Let us ask at what shear strain between [11-20] and [1-100] the mean nearest-neighbour distance of AlGa2P3 (P3m1) equals 2.3506 Å, allowing a tolerance of 0.0005 Å. The answer comes from calculations with PET-OMAD-S, made in UPET. For this question the available settings are 0, +1.2, +2.4 and +3.6 %, and the answer must be drawn from among them.

The first run, at 0 %, gives 2.3576 Å. The first run used a setting at one end of the available range, and its value came out too high. Only the settings on one side of it therefore remain, and the next is +2.4 %, which gives 2.3508 Å. This is close enough to the target, and no further run is needed.